At which share of Zn replaced by Cd does the formation energy of MgZnO2 (Pm) reach -1.99 eV/atom, within 0.01 eV/atom? This is answered here by calculations with MACE-MPA-0 in MACE. For reference, the available settings are 0, 33.3, 66.7 and 100 %, and no others.

The search starts at 100 %, with a result of -1.91 eV/atom. A value above the target at the outermost setting leaves settings on one side only. The next, 33.3 %, yields -2.07 eV/atom.

A straight line through the last two runs reaches the target at about 67 %. The nearest available setting is 66.7 %, which gives -1.99 eV/atom. This lies within the tolerance, so the search ends after three runs.